This search targets a volume per atom of 14.23 Å³ (within 0.03 Å³) for V3Ag (Cu3Au type), varying the pressure. All runs use r2SCAN in GPAW 26.7.0. Runs can be performed at 0, 2.5, 5 and 7.5 GPa, but not at any intermediate setting.

Our first run is at 0 GPa and gives 14.42 Å³.
So far the value is too high. We know that pressure lowers the volume per atom, so the search continues with 2.5 GPa and obtains 14.22 Å³.
The result falls within the tolerance, and no further runs are needed.
An interpolation between runs places exactly 14.23 Å³ near 2.38 GPa.